I want to find which of 8 crystals of space group I4/mcm has an elastic constant C12 of 20 GPa, within 4 GPa. I calculate the elastic constant C12 one candidate at a time with PBEsol in VASP 6.6.1. Earlier calculations give the following volume per atom for the candidates:

| candidate | volume per atom (Å³) |
|---|---|
| AlTlSe2 | 25.26 |
| CsInSe2 | 32.38 |
| In2Rh | 19.55 |
| KBrF4 | 17.63 |
| CuIr2 | 13.46 |
| RbInTe2 | 35.34 |
| Al5Cu | 16.15 |
| K3CdH5 | 18.17 |

The choice is guided by earlier results for crystals of space group I4/mcm, where a larger volume per atom has mostly come with a lower elastic constant C12. My first calculation is for CsInSe2. The result is 10 GPa. To bring the value up I go to a smaller volume per atom: AlTlSe2 at 25.26 Å³ gives 20 GPa. That matches the target of 20 GPa, so the search ends here after two runs.